For ZnS (zinc blende), we searched for the isotropic strain that brings the volume per atom to 17.2 Å³, allowing a deviation of 0.2 Å³, using PBE as implemented in the unnamed plane-wave code. Runs are available at -5.42, -2.27, -1.06 and 0 % and at no other settings.

The first run, at -1.06 %, gives 19.5 Å³. The value so far is too high. Since a stretched lattice has more volume per atom, the next run moved to -5.42 %, which gave 17.1 Å³. The result falls within the tolerance, so this setting is the one we keep.